### Adjusting strain along [100] under uniaxial stress to reach a target transverse strain for AlInCu2Se4 (I-4)

Search over strain along [100] under uniaxial stress for AlInCu2Se4 (I-4): the transverse strain should come to 0.6 % within 0.1 %. Calculations: PET-OMat-S, UPET. The available settings are -3, -1.5, +1.5 and +3 %, and no runs can be made at other values.

Initial setting +1.5 % gives -0.6 %. The last result is too low, and a crystal that is stretched in one direction usually shrinks across it. The next run therefore uses -3 % and gives 1.2 %. From a linear estimate, the target lies at about -1.5 %. Running the nearest setting, -1.5 %: 0.6 %. This is within the tolerance, so the search ends.